Screening films that contain silicon for a target electron affinity

Among 9 films that contain silicon, one with an electron affinity of 0.99 eV ± 0.09 eV is sought. Each candidate is calculated in turn, using MS2 in GPAW. Geometry relaxation was done separately, with PBEsol. Previously calculated band gaps of the candidates are as follows.

```
candidate        crystal structure              film  band gap (eV)
CsRbSiI5Br(010)               Imm2            15.9 Å            0.8
SiGe3(11-20)                  P3m1   5.9 Å, H-capped            2.4
SiO2(100)                   rutile            10.5 Å            5.3
Si2GeC(11-20)                 P3m1             3.4 Å            0.1
SiC(10-10)                wurtzite  13.3 Å, H-capped            3.0
SiGe(11-20)                   R-3m   7.9 Å, H-capped            1.6
Cs2SiF6(110)                 Fm-3m            12.5 Å            7.1
Si3Ge(11-20)                   R3m   5.8 Å, H-capped            1.9
Si4GeC(11-20)                 P3m1             3.6 Å            0.7
```

Guide for the choice: in earlier results on films that contain silicon, those with a larger band gap mostly had a smaller electron affinity. First candidate: SiC(10-10). Its electron affinity is 2.25 eV. A candidate with a larger band gap should bring the value down. The next one is SiO2(100), whose band gap is 5.3 eV, and it gives 3.59 eV. Against the rule of thumb, SiO2(100) lies further from the target. So band gap does not decide alone. The search goes on. A candidate with a larger band gap should bring the value down. The next one is Cs2SiF6(110), whose band gap is 7.1 eV, and it gives 0.95 eV. This crystal satisfies the search for 0.99 eV. Total: three runs.